This search covers 13 crystals that contain silicon. It looks for a band gap of 4.1 eV, within 0.2 eV. Each run is a PBE+D3(BJ) calculation in CP2K for a single candidate. The geometries come from a prior relaxation with PBEsol. The candidates and their known mean atomic masses are as follows.

<table>
<tr><th>candidate</th><th>mean atomic mass (u)</th></tr>
<tr><td>ZnSiP2 (P3m1)</td><td>38.9</td></tr>
<tr><td>SiGeSnN4 (Cm)</td><td>39.4</td></tr>
<tr><td>SiGe3Sn2 (Cm)</td><td>80.6</td></tr>
<tr><td>Si5GeC2 (R3m)</td><td>29.6</td></tr>
<tr><td>SiO2 (P3_221)</td><td>20.0</td></tr>
<tr><td>SnSiO4 (I-4)</td><td>35.1</td></tr>
<tr><td>SiGeO4 (P2_1)</td><td>27.5</td></tr>
<tr><td>Zn2SiGeN4 (Pc)</td><td>35.9</td></tr>
<tr><td>SiO2 (P6_3/mmc)</td><td>20.0</td></tr>
<tr><td>Si2GeC (P6_3mc)</td><td>35.2</td></tr>
<tr><td>SiGeSn2O8 (Pm)</td><td>38.8</td></tr>
<tr><td>Si3GeO8 (C2)</td><td>23.7</td></tr>
<tr><td>ZnSiCS (R3m)</td><td>34.4</td></tr>
</table>

Earlier results cover crystals that contain silicon. Within this group, the band gap is mostly smaller when the mean atomic mass is higher. This trend guides the next choice. Run 1: Zn2SiGeN4. Result: 2.8 eV. The result falls short. The search moves to a lower mean atomic mass. The candidate is SiGeO4, at 27.5 u. The result is 4.2 eV. This crystal matches the target of 4.1 eV. The search is complete after two runs.